Which of the films that contain silver has the wanted work function

The question is which of these 11 films that contain silver has a work function of 4.32 eV, within 0.05 eV. The work function is calculated with PBEsol in VASP 6.6.1, one candidate at a time. Earlier calculations give the mean nearest-neighbour distance for every candidate, listed below.

```
candidate	crystal structure	film	mean nearest-neighbour distance (Å)
LaAgSb2(100)	P4/nmm	6.6 Å	2.94
InAg5(10-10)	–	7 Å, In at the surface	2.84
Li2AgP(0001)	P6_3/mmc	7.6 Å	2.50
Zn2AgAu(110)	Heusler	6.6 Å	2.69
BaGaAg2(11-20)	R-3m	9.1 Å	2.83
NiCu3Ag2(010)	–	11 Å, Ag at the surface	2.52
Al2CuAg(110)	P4mm	9.9 Å	2.63
InAgO2(10-10)	R-3m	3.8 Å	2.05
AlAg(11-20)	R-3m	7.3 Å	2.72
Al2NiAgRu(110)	I4mm	6.3 Å	2.49
YAg(110)	CsCl type	12.7 Å	3.02
```

In earlier results for films that contain silver, the mean nearest-neighbour distance and the work function mostly move in opposite directions. A larger mean nearest-neighbour distance therefore points to a smaller work function, and that guides the choice. I started with Al2NiAgRu(110) and got a work function of 4.73 eV. That is too high, so the next pick has a larger mean nearest-neighbour distance: Zn2AgAu(110), with 2.69 Å. It gives 4.73 eV. The last result lies above the target. Going to a larger mean nearest-neighbour distance, the choice is InAg5(10-10) with 2.84 Å, giving 4.42 eV. From the last two results, the linear estimate is a mean nearest-neighbour distance of about 2.89 Å. Among those left, LaAgSb2(100) is nearest with 2.94 Å. It gives 4.14 eV. After four runs, the search ends without a match. Going by the results so far and the rule that guided the search, the crystal we want should have a mean nearest-neighbour distance between 2.84 Å and 2.94 Å, but none of the untried candidates falls in that window. The closest result was that of InAg5(10-10), at 4.42 eV.